A search among crystals of space group I-4m2 for a chosen minimum optical phonon frequency

Which of 11 crystals of space group I-4m2 has a minimum optical phonon frequency of 24.83 cm⁻¹, within 1.00 cm⁻¹? The minimum optical phonon frequency is calculated for one candidate at a time, with LDA in SIESTA. We start from earlier calculations. They give the following bulk modulus for the candidates.

| candidate | bulk modulus (GPa) |
|---|---|
| Al3As2P | 79 |
| Al2CuAsSe2 | 78 |
| In3SbP2 | 59 |
| BaNiAgP2 | 69 |
| AlGa2As3 | 73 |
| Ge2Sn3C | 70 |
| Al2CuAsTe2 | 68 |
| SiGeSn2O8 | 202 |
| MgZn2SeS2 | 78 |
| Ge2Pb3C | 55 |
| AlIn2Sb2P | 56 |

A rule from earlier results applies to crystals of space group I-4m2. Those with a higher bulk modulus mostly have a higher minimum optical phonon frequency. So the bulk modulus guides the choice.

First up: Ge2Sn3C, with a minimum optical phonon frequency of 46.60 cm⁻¹. Too high. We move to a lower bulk modulus and pick AlIn2Sb2P (56 GPa). The result is 49.84 cm⁻¹. AlIn2Sb2P did not follow the trend. Its result lies further from the target. Clearly bulk modulus is only part of the picture. The search goes on. Because the last value is too high, the next candidate should have a lower bulk modulus. Ge2Pb3C, at 55 GPa, is chosen and yields 25.07 cm⁻¹. This is within the tolerance. It is the crystal we were looking for.